The task is to find, among 10 films with (11-20) faces, one with a surface energy of 0.544 J/m², within 0.050 J/m². Candidates are calculated one after another with PET-OMAD-S in UPET. From earlier calculations we already know the mean nearest-neighbour distance of every candidate, as the following table shows.

```
candidate          crystal structure   film  mean nearest-neighbour distance (Å)
YTeF(11-20)                     R-3m  4.1 Å                                 2.55
InCuAg2(11-20)                  P3m1  8.9 Å                                 2.59
TiMoC(11-20)                    P3m1  4.5 Å                                 2.03
MgHg4S5(11-20)                   R3m  8.4 Å                                 2.45
GaAlP2(11-20)                    R3m  7.8 Å                                 2.33
SrMg2Bi2(11-20)                P-3m1  7.3 Å                                 2.97
ScAlN2(11-20)                   P3m1  8.3 Å                                 1.90
CdS(11-20)                  wurtzite  4.1 Å                                 2.45
Al3Ga2AsP4(11-20)                R3m  5.8 Å                                 2.35
Ga2SbP(11-20)                    R3m  8.1 Å                                 2.42
```

Earlier results for films with (11-20) faces show that those with a larger mean nearest-neighbour distance mostly have a lower surface energy, and we use this to guide the choice.

We start with MgHg4S5(11-20), which gives 0.281 J/m². Because the last result is too low, the next choice is GaAlP2(11-20), a crystal with a smaller mean nearest-neighbour distance (2.33 Å). It gives 0.944 J/m². We next take Ga2SbP(11-20), whose mean nearest-neighbour distance of 2.42 Å is closest to the linear estimate of 2.40 Å from the last two results. It gives 0.533 J/m². This crystal therefore meets the target of 0.544 J/m², and the search is complete.